We run the unnamed code with PBE on In4AsP3 (I2_12_12_1) and change the share of In replaced by Al until the bulk modulus lands on 78.94 GPa, within 1.00 GPa. The runs are limited to 0, 12.5, 62.5, 87.5 and 100 %, and nothing in between.

Running first at 87.5 %, we get 75.58 GPa.

We need a higher value but can't tell the direction from one run, so we check 12.5 %. It gives 59.10 GPa.

That moves the value the wrong way, so we try 100 % on the opposite side and get 78.61 GPa.

This one lands close enough to 78.94 GPa, inside the tolerance, and the search ends.

Let's put every run in one table, in the order we made them.

| share replaced (%) | bulk modulus (GPa) |
|---|---|
| 87.5 | 75.58 |
| 12.5 | 59.10 |
| 100 | 78.61 |